Selecting among crystals of two elements by their phonon-limited resistivities at 300 K

The aim is to find, among 12 crystals of two elements, one with a phonon-limited resistivity at 300 K of 34.9 μΩ cm to within 1.0 μΩ cm. I compute the phonon-limited resistivity at 300 K for one candidate at a time using PBEsol in the unnamed plane-wave code. For each candidate, earlier calculations provide the Drude plasma energy, which I list below.

```
candidate,Drude plasma energy (eV)
YAl2 (cubic Laves),3.500
NbMo3 (P2/m),7.697
AlRu (WC type),7.240
Cu2Ag (cubic Laves),6.838
SrGa2 (P6/mmm),3.895
V2Pd (P4/nmm),4.562
LuAg (CsCl type),5.340
Hf2Pd (I4/mmm),4.721
WP (NiAs type),6.083
TaW2 (CdI2 type),7.396
CuRh (P3m1),5.830
In2Ir (P4/mmm),5.152
```

Since earlier results for crystals of two elements mostly pair a higher Drude plasma energy with a lower phonon-limited resistivity at 300 K, I use the Drude plasma energy to pick which candidate to try.

I start with V2Pd, whose phonon-limited resistivity at 300 K comes out as 22.6 μΩ cm. Too low. A crystal with a lower Drude plasma energy comes next, namely YAl2 at 3.500 eV, which gives 35.6 μΩ cm. The value agrees with 34.9 μΩ cm within the tolerance, so this crystal is the answer to the search.